### Setting the density of In2BiSb (P4mm) by biaxial strain in the (110) plane

This search determines the biaxial strain in the (110) plane that brings the density of In2BiSb (P4mm) to 8.053 g/cm³ (tolerance 0.020 g/cm³). Each run is a PBE+D3(BJ) calculation in VASP. Runs are available only at -2.4, -1.2, 0, +1.2 and +2.4 %.

The search starts at +2.4 %, where the value is 7.935 g/cm³. The result so far is too low. Since stretching a crystal usually lowers its density, the next run uses +1.2 %, which gives 8.046 g/cm³. The value falls inside the tolerance, and the search ends here.